### Matching a wanted ionisation energy within a set of films with (100) faces

Which of 17 films with (100) faces has an ionisation energy of 4.22 eV, within 0.20 eV? We calculate the ionisation energy for one candidate at a time, with rSCAN in VASP. The structures used here come from an earlier relaxation with PBEsol.

The table shows the band gap for each candidate. These values come from earlier calculations.

| candidate | crystal structure | film | band gap (eV) |
|---|---|---|---|
| ZrSe2(100) | Pca2_1 | 6.7 Å | 1.00 |
| SnO2(100) | P4_2/mnm | 11.9 Å | 1.93 |
| Ag2Se(100) | P2_12_12_1 | 9.0 Å | 1.45 |
| GeO2(100) | rutile | 13.3 Å | 2.60 |
| CaHgF4(100) | Cmmm | 10.9 Å | 2.29 |
| RbC2N3(100) | Pbcm | 8.6 Å | 4.98 |
| Ga2O3(100) | – | 12 Å, Ga at the surface | 2.87 |
| Si5Sn(100) | I-4m2 | 7.9 Å, H-capped | 1.04 |
| Pb2SeS(100) | Pmn2_1 | 8.6 Å | 1.26 |
| HfTiO4(100) | C2/m | 15.1 Å | 2.55 |
| ZnGeN2(100) | Pna2_1 | 8.2 Å | 1.48 |
| Si3Ge(100) | Fmm2 | 11.7 Å, H-capped | 1.03 |
| Pb5Te2Se3(100) | C2/m | 12.7 Å | 1.14 |
| Al4GaAs5(100) | Imm2 | 8.0 Å | 1.43 |
| ZnCd2Hg2S5(100) | Imm2 | 8.1 Å | 1.52 |
| Al2AsP(100) | Pmn2_1 | 7.9 Å | 1.54 |
| TiO2(100) | P4_2/mnm | 11.5 Å | 2.41 |

Earlier results for films with (100) faces show a pattern. Those with a larger band gap mostly have a higher ionisation energy. We use this to choose the next candidate. We begin with Pb5Te2Se3(100) and obtain 5.01 eV. This lies above the target. So we move to a smaller band gap. ZrSe2(100) has 1.00 eV and gives 4.34 eV. It is within the tolerance, so the search ends with this crystal.